Which thickness of a hydrogen-capped film with (10-10) faces gives SiGe2Sn (P6_3mc) the ionisation energy we want?

At which thickness of a hydrogen-capped film with (10-10) faces does the ionisation energy of SiGe2Sn (P6_3mc) reach 4.287 eV, within 0.030 eV? I answer this with PBEsol calculations in GPAW. Keep in mind that the calculations cover just 3.6, 7.1, 10.7 and 14.3 Å. Values in between were not computed.

At 3.6 Å, the first result is 4.803 eV. Too high on the first run, at a setting that cannot be pushed further: so the remaining candidates all lie on one side. The next run uses 7.1 Å and gives 4.493 eV. I moved in the right direction but fell short, so the next run is at 10.7 Å, further on. It gives 4.353 eV. The direction is right but the step was not large enough. I continue to 14.3 Å and obtain 4.279 eV. This is within the tolerance of the target, so I stop here after four runs.